The aim was to find the pressure at which the volume per atom of SrTiNbSnO6 (F-43m) reached 12.60 Å³, within 0.03 Å³. This was answered with PBE calculations in CP2K. Runs were possible only at the following settings: 0, 2.5, 5 and 7.5 GPa.

A first run at 7.5 GPa gave 12.46 Å³.

The value so far was too low. Since pressure lowers the volume per atom, the next run used 5 GPa, which gave 12.62 Å³.

The value lay within the tolerance, which ended the search.